**Share of Sn replaced by Si as a route to a target Debye temperature in Sn (diamond)**

Task: find the share of Sn replaced by Si that gives Sn (diamond) a Debye temperature of 350.95 K, within 20.00 K. The answer comes from PET-OMAD-S calculations done in UPET. Runs can only be done at 0, 12.5, 62.5, 75 and 100 %.

The first run, at 0 %, gives 184.01 K. The first run used a setting at one end of the range, and its result was too low. Only settings on one side of it remain. The next run uses 12.5 % and gives 187.55 K.

The last step went the right way but not far enough. The next run, further on at 75 %, gives 363.09 K. That meets the target within the tolerance, so the search finishes with three runs.